You wanted to know what strain along [100] under uniaxial stress brings the band gap of ZnSnAsP (I2_12_12_1) to 1.211 eV, give or take 0.008 eV. I ran M06-SX calculations in VASP to find out. These calculations start from structures relaxed earlier with HSE06. The set-up only allows runs at 0, +1.2, +2.4 and +3.6 %, so I can't check any intermediate values.

The first run, at 0 %, gave 1.313 eV. The first run used a setting at one end of the range, and its result was too high. That leaves only the settings on one side, so I tried +1.2 % next, which gave 1.262 eV. Drawing a straight line through the last two results gives about +2.4 % for the target. The closest setting I could use was +2.4 %, and there the result was 1.210 eV. That falls within the tolerance, so no further runs were needed.